## Searching crystals that contain arsenic for a specified minimum direct gap

This search looks for a crystal with a minimum direct gap of 0.50 eV, within 0.06 eV, among 12 crystals that contain arsenic. Each candidate is calculated separately with PBE+D3(BJ) as implemented in GPAW. Geometries were taken from a prior relaxation with PBEsol.

For each candidate, the mean atomic mass is known in advance. The values are as follows.

```
candidate     structure  mean atomic mass (u)
GaInAsP            Pmm2                    73
Ga3B3AsN5            Cm                    32
Al3Sb2As           P3m1                    67
Ba4As2O          I4/mmm                   102
Al8SbAs6P          Pmm2                    51
InAsO4           P3_121                    42
Al5GaAs6           P3m1                    55
Al2InAsP2         I-4m2                    51
Al2Ga2AsP3           Pm                    45
Ga8AsP7              R3                    53
GaAs        zinc blende                    72
Ga2AsP               Cm                    61
```

Earlier results show that for crystals that contain arsenic the minimum direct gap is mostly smaller when the mean atomic mass is higher. The choice of candidates follows this trend. The first candidate is Ga2AsP, with a calculated minimum direct gap of 1.06 eV. With the value too high, the next choice is GaAs, whose mean atomic mass of 72 u is higher. The calculation gives 0.53 eV. This lies within the tolerance, which identifies this crystal as the one sought.